### Locating a wanted maximum zone-centre phonon frequency without LO shift among crystals of space group Pmm2 that contain tin

Among 10 crystals of space group Pmm2 that contain tin, the search is for a crystal with a maximum zone-centre phonon frequency without LO shift of 163.1 cm⁻¹, within 20.0 cm⁻¹, and the candidates are taken one by one and calculated with MACE-MPA-0 using MACE 0.3.16. The table below lists the candidates together with their mean atomic mass, which is already known.

| candidate | mean atomic mass (u) |
|---|---|
| GaCuSn2O6 | 47 |
| Ni3Cu3Sn2 | 76 |
| Co2AgSn | 86 |
| MgCdSnO3 | 51 |
| Sn4TeO7 | 60 |
| Ni3Ag3Sn2 | 92 |
| NbAg5Sn2 | 109 |
| TiSnPbC | 96 |
| Sr2ZrSnO6 | 48 |
| Ni3Au3Sn2 | 126 |

Previous results for crystals of space group Pmm2 that contain tin suggest an opposing trend: where the mean atomic mass is higher, the maximum zone-centre phonon frequency without LO shift is mostly lower, and the search draws on this.

The first crystal calculated is GaCuSn2O6, which gives 668.1 cm⁻¹.

The result is too high, so a candidate with a higher mean atomic mass is needed, and NbAg5Sn2, at 109 u, gives 156.8 cm⁻¹.

The search therefore ends with this crystal, which matches the target of 163.1 cm⁻¹ after two runs.